## Picking a crystal by its maximum zone-centre phonon frequency without LO shift from crystals of space group Immm

Using SevenNet-l3i5 in SevenNet, I calculate the maximum zone-centre phonon frequency without LO shift of 11 crystals of space group Immm one by one until one comes to 447 cm⁻¹, within 30 cm⁻¹.

Earlier calculations give the mean nearest-neighbour distance for each candidate, as listed here.

```
candidate   mean nearest-neighbour distance (Å)
SiSnPb2O8                                  1.94
BiSbTe3                                    3.11
Sc6GaN7                                    2.22
WSi3O8                                     1.82
Sc3Ti2N3O4                                 1.97
Sc3Hf2N3O4                                 2.05
V2CrN3                                     2.04
Co3Ni2Si10                                 2.30
NiPd2Si6                                   2.38
CoMo3                                      2.65
Sc3Zr2N3O4                                 2.07
```

I choose the candidates using a trend from earlier results: among crystals of space group Immm, the maximum zone-centre phonon frequency without LO shift is mostly lower where the mean nearest-neighbour distance is larger.

I start with WSi3O8. The calculation gives 942 cm⁻¹.

The result is above the target. I therefore choose NiPd2Si6, with a larger mean nearest-neighbour distance of 2.38 Å, and get 336 cm⁻¹.

The last two results, joined by a straight line, point to a mean nearest-neighbour distance of about 2.28 Å. I pick Co3Ni2Si10, the nearest remaining candidate with 2.30 Å, which gives 430 cm⁻¹.

This is the crystal I was looking for, so the search ends after three runs.